We sought the biaxial strain in the (0001) plane at which the minimum direct gap of Mg2PCl (R3m) reaches 0.307 eV, within 0.005 eV, using PBE calculations in GPAW. No setting other than -2.4, -1.2, 0, +1.2 and +2.4 % is accessible to the calculations.

The first run, at +2.4 %, gave 0.317 eV. The search began at an extreme setting. That run gave a value above the target. All remaining candidates therefore lie on one side. The next run, at +1.2 %, gives 0.305 eV.

This lies within the tolerance of the target value. No further runs are needed. Between the runs, the value of 0.307 eV would be reached at roughly +1.40 %.